For SiC (Amm2), we search for the biaxial strain in the (001) plane that gives a density of 2.940 g/cm³ within 0.006 g/cm³, using PBEsol in VASP. The data set contains runs at 0, +1, +2 and +3 % only.

The first run, at +2 %, gives 2.980 g/cm³.
The current value is too high, and stretching a crystal usually lowers its density. The search therefore continues with +3 %, where it finds 2.942 g/cm³.
This value falls within the tolerance of the target, so the search ends here after two runs.